The question is which of 12 films with (0001) faces has a work function of 4.847 eV, within 0.090 eV. We calculate the work function for one candidate at a time, with r2SCAN in VASP.

For each candidate, the mean nearest-neighbour distance is known from previous calculations, as listed here.

| candidate | crystal structure | film | mean nearest-neighbour distance (Å) |
|---|---|---|---|
| Ni3S2(0001) | R32 | 4.7 Å | 2.1748 |
| Ti3Pb(0001) | P6_3/mmc | 9.5 Å | 2.8186 |
| Mg2PtSn(0001) | P6_3/mmc | 16.9 Å | 2.7114 |
| Cu(0001) | hcp | 10.3 Å | 2.5230 |
| Ag(0001) | P6_3/mmc | 11.7 Å | 2.8954 |
| Li(0001) | R-3m | 22.3 Å | 3.0218 |
| CrSi2(0001) | P6_422 | 8.4 Å | 2.3869 |
| Zr3N2(0001) | R-3c | 5.2 Å | 2.1033 |
| Ni3Sn(0001) | P6_3/mmc | 6.3 Å | 2.5321 |
| BaSr4(0001) | R-3m | 17.2 Å | 4.2554 |
| Sb(0001) | R-3m | 11.0 Å | 2.9289 |
| NbSi2(0001) | P6_222 | 8.8 Å | 2.5673 |

Earlier results for films with (0001) faces show that those with a larger mean nearest-neighbour distance mostly have a smaller work function. This guides the choice of the next candidate.

We begin with Ni3S2(0001). Result: 5.385 eV. That is too high, so a crystal with a larger mean nearest-neighbour distance is next: Cu(0001), with a mean nearest-neighbour distance of 2.5230 Å. It gives 4.817 eV. This value matches the target of 4.847 eV, so the crystal is the one sought, and we stop here.